# In-plane stress of Na2Se (antifluorite) as a function of biaxial strain in the (110) plane

Target: in-plane stress of Na2Se (antifluorite) equal to -0.4 GPa (tolerance 0.1 GPa). Varied: biaxial strain in the (110) plane. Method: PET-OMat-S, UPET. Runs exist for -2, -1, +1 and +2 % only. Other settings are not covered.

The search starts at -2 %, which gives -0.9 GPa. The current value is too low. Since more stretching needs more tensile stress, the next setting is +1 %, which gives 0.5 GPa. From the last two points, a straight line predicts the target at about -0.9 %. Running at -1 %, the nearest available value, gives -0.4 GPa. That lies within the tolerance, so no further runs are made.

The following table lists every run described above, in order of execution.

| strain (%) | in-plane stress (GPa) |
|---|---|
| -2 | -0.9 |
| 1 | 0.5 |
| -1 | -0.4 |